The band gap of InAs (wurtzite) depends on the thickness of a film with (10-10) faces. Runs with PBEsol in GPAW 26.7.0 are used to find where it comes to 0.835 eV, within 0.050 eV. Runs can only be done at 3.7, 7.4, 11.1 and 14.9 Å. Nothing in between is available.

The first run, at 3.7 Å, gives 1.376 eV. With the first run at an extreme setting giving too high a value, there was only one way to go, and 7.4 Å was run next, giving 0.809 eV. This meets the tolerance, which ends the search after two runs.